Question: at which biaxial strain in the (001) plane does the minimum direct gap of CdSi2SnO7 (C2) come to 5.45 eV, within 0.01 eV? I answer it with PBE0@PBE calculations in GPAW. Before computing the values, I relaxed the structures with PBE. I have no settings other than -1.5, -0.75, 0, +0.75 and +1.5 % to work with.

Starting point 0 %. Result: 5.32 eV.

That is below the target. I cannot yet tell the direction, so I run +0.75 % as well. Result: 5.24 eV.

A linear estimate gives about -1.22 %. I take -1.5 %, the nearest setting, and get 5.45 eV.

This result is within the tolerance, so no further runs are needed.